The question addressed here is the biaxial strain in the (001) plane needed for the density of Zr2HfAl3Ni3 (Amm2) to reach 7.26 g/cm³ within 0.01 g/cm³. It is answered by PBEsol calculations run in VASP 6.6.1. Calculations are available only at 0, +0.75, +1.5 and +2.25 %.

The initial run is made at 0 % and gives 7.38 g/cm³.

So far the value is too high. It is known that stretching a crystal usually lowers its density. The next run accordingly used +0.75 % and obtained 7.32 g/cm³.

A straight line through the last two runs reaches the target at about +1.50 %. The nearest available setting is +1.5 %, which gives 7.26 g/cm³.

This lies within the tolerance, and the search ends after three runs.